The task is to find the biaxial strain in the (100) plane at which Cu3AuSn4 (C2/m) has a volume per atom of 19.183 Å³, to within 0.030 Å³. The answer is sought through PBEsol calculations in VASP. Calculations are available at the following settings only: -2.4, -1.6, -0.8 and 0 %.

Starting at 0 %, one obtains 19.365 Å³.

It is known that stretching a crystal usually gives it more volume. With the current value too high, the appropriate next setting is therefore -0.8 %, giving 19.171 Å³.

That result lies within the tolerance, and the search is complete.

An interpolation between the runs places the exact value of 19.183 Å³ at about -0.751 %.